**Finding the strain along [001] under uniaxial stress that gives AgPt3 (Cu3Au type) a chosen density**

We want the strain along [001] under uniaxial stress at which AgPt3 (Cu3Au type) has a density of 18.057 g/cm³, within 0.005 g/cm³. To find it, runs are made with PBE in CP2K. Only the settings -4.5, -3, -1.5 and 0 % are available for calculation.

A first calculation at 0 % yields 17.967 g/cm³.

So far the result is too low. Given that stretching a crystal usually lowers its density, the setting on the side indicated is −1.5 %, and it yields 18.010 g/cm³.

From the last two runs, a linear estimate places the target near −3.1 %. The run at −3 %, the nearest available, yields 18.040 g/cm³.

A linear estimate from the last two runs puts the target at roughly −3.9 %. We therefore run at −4.5 %, the closest available setting, and obtain 18.058 g/cm³.

The result falls within the tolerance, so no further runs are needed. In all, four runs were made.